Goal: find the pressure at which the density of TaInSe4 (P-6m2) reaches 7.203 g/cm³, within 0.020 g/cm³. Calculations with optB88-vdW in VASP answer this. Calculations are available at 0, 0.5, 1 and 2 GPa and at no other settings.

First run at 2 GPa gives 7.367 g/cm³.

Next run: 0.5 GPa, chosen because the value is too high and pressure raises the density. It gives 7.091 g/cm³.

Drawing a straight line through the last two results puts the target near 1.11 GPa. Next run at 1 GPa, the nearest available, gives 7.191 g/cm³.

The search ends with this run, as the result lies within the tolerance.